Al2In2BiSbAs2 (Pmm2): the strain along [010] under uniaxial stress that gives a chosen volume per atom

For Al2In2BiSbAs2 (Pmm2), the strain along [010] under uniaxial stress is sought at which the volume per atom equals 30.13 Å³ to within 0.02 Å³. The runs use PBE in GPAW 26.7.0. Calculations can be done at -3, -2, -1 and 0 % and at no other setting.

The first run, at -3 %, gives 29.83 Å³.

It is known that stretching a crystal usually gives it more volume. With the current value too low, the search continues at -2 %, which yields 29.99 Å³.

A linear estimate from the last two runs puts the target at about -1.1 %. The nearest available setting, -1 %, gives 30.13 Å³.

This is within the tolerance, and the search ends.